We seek the pressure at which the lattice parameter a of Hf3Mo3C2N4 (P-3m1) reaches 3.0109 Å within 0.0070 Å, using calculations with r2SCAN in the unnamed plane-wave code. Calculations are available only at 0, 5, 10 and 20 GPa.

The calculation at 0 GPa comes first and gives 3.0733 Å. The current value is too high, and pressure usually shortens the lattice parameters. Accordingly, 10 GPa is tried next and yields 3.0318 Å. Right direction, but not far enough. The next run, at 20 GPa, gives 2.9958 Å. No setting meets the tolerance. The target 3.0109 Å lies between the results for the neighbouring settings 10 GPa and 20 GPa, and neither is close enough. The closest is 20 GPa, with 2.9958 Å. Linear interpolation reaches the target at about 15.8 GPa.

For reference, the complete sequence of runs is tabulated below.

```
pressure (GPa),a (Å)
0,3.0733
10,3.0318
20,2.9958
```